Problem: from 11 crystals of space group P-3m1 that contain selenium, find a crystal with a volume per atom of 32.5 Å³ (tolerance 0.4 Å³). The volume per atom is computed with PBEsol in VASP 6.6.1 for one candidate at a time.

For all candidates the mean atomic mass is known in advance:

| candidate | mean atomic mass (u) |
|---|---|
| ZnCd5Se6 | 91.8 |
| VCrSe2 | 65.2 |
| Sr3SeS2 | 67.7 |
| Cd3SeS2 | 80.1 |
| MgZn2Se3 | 65.3 |
| Pb6Te5Se | 163.3 |
| Zr2HfSe6 | 92.8 |
| NaCu4Se4 | 65.9 |
| Zn3Te2Se | 88.4 |
| KAu3Se2 | 131.3 |
| Y2Se3 | 82.9 |

Earlier results for crystals of space group P-3m1 that contain selenium show that those with a higher mean atomic mass mostly have a larger volume per atom. This guides the choice of candidates.

The calculation for ZnCd5Se6, the first candidate, gives a volume per atom of 21.7 Å³. The result is below the target. The next candidate should have a higher mean atomic mass, and Pb6Te5Se (mean atomic mass 163.3 u) gives 32.6 Å³. The search ends here after two runs: this crystal meets the target.